The question here is which thickness of a film with (100) faces gives YSc4N5 (C2/m) a mean nearest-neighbour distance of 2.09 Å, within 0.01 Å. We calculate the mean nearest-neighbour distance with PET-OMAD-S, using UPET. The calculations are possible at 4.7, 9.4, 14.1 and 18.8 Å and at no other setting.

The first run, at 14.1 Å, gives 2.14 Å. Because the result is too high and one run gives no direction, we add a run at 18.8 Å, which yields 2.16 Å. The direction of the last step is wrong, so we go to the other side, to 9.4 Å, where the result is 2.09 Å. At 9.4 Å we obtain 2.09 Å, which matches the target of 2.09 Å within the tolerance, after three runs in total.

To keep track of the steps, the table below sets out every run in the order in which it happens.

| thickness (Å) | mean nearest-neighbour distance (Å) |
|---|---|
| 14.1 | 2.14 |
| 18.8 | 2.16 |
| 9.4 | 2.09 |